The question addressed was at which pressure the lattice thermal conductivity at 300 K of ZnSe (zinc blende) attains 18.1 W/(m K), within 0.1 W/(m K). It was answered by PET-OMat-S calculations performed with UPET 0.3.1. Calculations can be performed only at the following settings: 0, 0.5, 1 and 1.5 GPa.

Initially, 0 GPa was used, and 16.0 W/(m K) was obtained. A value below the target was obtained in the first run, which used a setting at one end of the range. The search is therefore continued on the one remaining side, with 0.5 GPa. The result is 16.8 W/(m K).

The last two results, joined by a straight line, place the target at about 1.31 GPa. At 1.5 GPa, the nearest setting available, 18.1 W/(m K) was obtained. The target of 18.1 W/(m K) is thus met within the tolerance, and the search is ended after three runs.